The aim is to find the strain along [001] under uniaxial stress giving Ti2Ta2AlRu5 (Amm2) a density of 11.41 g/cm³, accurate to 0.01 g/cm³. Each run is a PBEsol calculation in VASP. We can run calculations at -2, -1, 0, +1 and +2 % and at no other settings.

Starting at 0 %, the result is 11.33 g/cm³. So far the result is too low, and we know that stretching a crystal usually lowers its density. That points to −2 % as the next setting. It gives 11.41 g/cm³. That is close enough to the target of 11.41 g/cm³, and the search stops after two runs.